Calculations with PBEsol in the unnamed plane-wave code serve to find the pressure at which the change in volume per atom of Cu3Au (Cu3Au type) equals -2.610 % within 0.300 %. Calculations are available only at 5, 10, 15 and 20 GPa.

The first run, at 10 GPa, gives -4.969 %. Since the value is too low and one run leaves the direction open, the next run is at 20 GPa, giving -8.771 %. Drawn through the last two runs, a straight line meets the target at about 3.8 GPa. The next run is at 5 GPa, the nearest setting, and gives -2.685 %. This lies within the tolerance, and the search ends after three runs.